This search looked for the pressure that brought the lattice parameter a of HgCdTe2 (P3m1) to 4.47 Å, with a tolerance of 0.01 Å, using PBEsol in VASP. Calculations could be carried out only at 0, 1, 2 and 4 GPa.

A first calculation was made at 1 GPa. The result was 4.56 Å.

Because pressure usually shortens the lattice parameters, a result that was too high indicated which side to search next. The workflow ran 4 GPa and obtained 4.47 Å. This value was accepted as within the tolerance, which ended the search.